## Selection from crystals of space group Pmn2_1 by band gap

This search targets a band gap of 1.844 eV, within 0.090 eV, among 9 crystals of space group Pmn2_1. Each candidate is calculated separately with mBJ in VASP 6.6.1. Prior relaxation of the structures used PBE.

The following table gives the known mean atomic mass of every candidate.

\begin{tabular}{lr}
\hline
candidate & mean atomic mass (u) \\
\hline
Ga2SeS & 62.62 \\
BaSrZr2O6 & 50.34 \\
Al2SeS & 41.25 \\
ZrTiO4 & 33.85 \\
ZnBeO2 & 26.60 \\
MgZnO2 & 30.42 \\
GeSnO4 & 42.56 \\
In2SeS & 85.17 \\
GaAlAs2 & 61.64 \\
\hline
\end{tabular}

For crystals of space group Pmn2_1, a smaller band gap has mostly been found together with a higher mean atomic mass, and the selection relies on this.

First, GeSnO4 is calculated, yielding 2.372 eV. Too high: the next candidate needs a higher mean atomic mass. BaSrZr2O6, at 50.34 u, yields 4.417 eV. Contrary to the expected trend, BaSrZr2O6 moves the result away from the target. The mean atomic mass is clearly not the whole story. To lower the result, the search moves to a higher mean atomic mass with In2SeS (85.17 u), which gives 1.896 eV. With the target of 1.844 eV met, this crystal is the one sought, found after three runs.